The question here is at which biaxial strain in the (010) plane the mean nearest-neighbour distance of WSnO5 (Amm2) reaches 1.9154 Å, within 0.0020 Å. We answer it with PBEsol calculations in SIESTA. Keep in mind that calculations can be run only at -2, -1, 0, +1 and +2 %, so the answer has to be one of these settings.

The search begins at +1 %, with a result of 1.9193 Å. The result so far is too high, and stretching a crystal usually moves its atoms apart. On that basis the search continues with -1 %, which returns 1.9047 Å.

A straight line through the last two runs reaches the target at about +0.5 %. The nearest available setting is 0 %, which gives 1.9117 Å. This search finds no suitable setting. The results for 0 % and +1 % lie on opposite sides of 1.9154 Å, and neither is within the tolerance. The nearer is 0 %, at 1.9117 Å. If the result changes linearly between them, the target corresponds to about +0.5 %.